For HfTi2TaO8 (Pmmm), the aim is to locate the biaxial strain in the (001) plane at which the volume per atom equals 11.467 Å³ within 0.020 Å³. The runs below were done with r2SCAN in VASP 6.6.1. Calculations for this entry are available only at -1, -0.5, 0, +0.5 and +1 %.

The search begins at +1 %, where the result is 11.566 Å³.

So far the result is too high. It is known that stretching a crystal usually gives it more volume, so +0.5 % is the natural next step, and it gives 11.479 Å³.

The value is close enough to the target of 11.467 Å³, which ends the search after two runs.